Which of 12 crystals that contain germanium has a band gap of 3.0 eV, within 0.2 eV? To find out, the band gap is calculated with r2SCAN+D3(BJ) in GPAW 26.7.0, one candidate at a time. The structures themselves come from an earlier relaxation with r2SCAN.

The mean atomic masses of all candidates are known from the start:

| candidate | mean atomic mass (u) |
|---|---|
| GeO2 (I-42d) | 35 |
| GeO2 (P6_222) | 35 |
| Si7GeC6 (Cm) | 24 |
| Ge3C (P-4m2) | 57 |
| SiGe5P8 (Pm) | 46 |
| LiAgGeS3 (P2_1) | 47 |
| KAgGeS3 (P2_1) | 53 |
| GeSn (wurtzite) | 96 |
| Si2GePb5 (Cm) | 146 |
| Zn2Si2GeO8 (C2/m) | 30 |
| GeS2O6 (P2_1/c) | 26 |
| Na2SrGeS4 (I-42m) | 42 |

The search is guided by earlier results for crystals that contain germanium, in which a higher mean atomic mass usually came with a smaller band gap.

1. The first candidate is GeO2 (I-42d), with a band gap of 4.5 eV.
2. The result is too high. Aiming lower, we pick a candidate with a higher mean atomic mass, namely Ge3C with 57 u, and obtain 0.0 eV.
3. A linear estimate from the last two results points to a mean atomic mass near 42 u. The closest remaining candidate is Na2SrGeS4, with 42 u, and its result is 2.9 eV.

This crystal meets the target, and the search stops here.